The question here is at which strain along [0001] under uniaxial stress the mean nearest-neighbour distance of K4SeS (R-3m) reaches 3.243 Å, within 0.002 Å, and we answer it with PET-OMat-S calculations in UPET 0.3.1. Because runs can only be done at -1.6, -0.8, 0, +0.8 and +1.6 %, the question has to be settled at one of these settings.

Starting from 0 %, the result is 3.259 Å.

Our current value is too high. Physics points the way here: stretching a crystal usually moves its atoms apart. Following that, we moved to -0.8 % and obtained 3.252 Å.

From a straight line through the previous two points, the target should lie at roughly -1.83 %. Running at the nearest setting, -1.6 %, gives 3.244 Å.

With that, the result sits within the tolerance of the target, and the search closes after three runs.